The question is at which share of Bi replaced by Sb the transverse speed of sound of PdPt3Bi8 (R-3) reaches 1.954 km/s, within 0.030 km/s. Calculations with MACE-MPA-0 in MACE provide the answer. Calculations are available only at 12.5, 62.5, 87.5 and 100 %, so the search is confined to these settings.

The search begins at 100 %, where the value is 2.081 km/s. With the first run placed at one end of the range of settings and its result too high, the remaining candidates all lay on one side, and the following run, at 87.5 %, gave 1.974 km/s. The result of 1.974 km/s at 87.5 % lies within the tolerance, and the search ends after two runs.